Finding the biaxial strain in the (001) plane that gives Si2SnO6 (C2) a target density

The aim is to find the biaxial strain in the (001) plane at which Si2SnO6 (C2) has a density of 3.425 g/cm³ (tolerance 0.009 g/cm³). Calculations were run with PET-MAD-S 1.6 in UPET 0.3.1. The available settings are limited to -1.6, -0.8, 0, +0.8 and +1.6 %.

A first calculation at 0 % returns 3.503 g/cm³.

The value so far is too high. Since stretching a crystal usually lowers its density, the next run used +1.6 %, which gave 3.419 g/cm³.

As this is close enough to the target of 3.425 g/cm³, no further runs were needed.